This search looks for the pressure at which the change in volume per atom of VHgPb3P4 (P-43m) comes to −7.86 %, within 0.50 %, using PET-MAD-S 1.6 in UPET 0.3.1. Our setup supports runs at 2, 4, 6 and 8 GPa only.

Starting at 6 GPa, the calculation gives −9.26 %.

The value lies below the target. A single run gives no direction, so we try 4 GPa next and obtain −6.61 %. The search ends without a match. 4 GPa and 6 GPa are adjacent settings whose results enclose the target of −7.86 %, but neither lies within the tolerance. The best result comes from 4 GPa, which gives −6.61 %. Interpolating linearly, the target corresponds to about 4.9 GPa.